**Searching crystals that contain germanium for a target mean nearest-neighbour distance**

Goal: among 9 crystals that contain germanium, one with a mean nearest-neighbour distance of 2.6377 Å, within 0.0300 Å. Candidates run one by one with PBEsol in CP2K 2026.2. Mean atomic mass is known for all candidates and listed here:

<table>
<tr><th>candidate</th><th>structure</th><th>mean atomic mass (u)</th></tr>
<tr><td>ZnGeO3</td><td>R3c</td><td>37</td></tr>
<tr><td>Ge3C</td><td>P3m1</td><td>57</td></tr>
<tr><td>ZrTiSi2Ge2</td><td>F222</td><td>57</td></tr>
<tr><td>Si2GeO6</td><td>C222</td><td>25</td></tr>
<tr><td>GeSn</td><td>Pmma</td><td>96</td></tr>
<tr><td>CoW2Si3Ge3</td><td>I4mm</td><td>81</td></tr>
<tr><td>CdGeO3</td><td>R-3c</td><td>47</td></tr>
<tr><td>NbNi2Ge</td><td>Pmmn</td><td>71</td></tr>
<tr><td>AlNi4Ge3</td><td>Im-3m</td><td>60</td></tr>
</table>

The choice is guided by earlier results for crystals that contain germanium: where the mean atomic mass is higher, the mean nearest-neighbour distance is mostly larger. First candidate: ZnGeO3, mean nearest-neighbour distance 1.9150 Å. That is too low, so the next candidate has a higher mean atomic mass: CoW2Si3Ge3, with 81 u. It gives 2.5272 Å. The last two results, joined by a straight line, reach the target at a mean atomic mass of approximately 89 u. The next candidate is therefore GeSn (96 u), giving 2.6380 Å. This crystal lies within tolerance of the target, and the search is complete.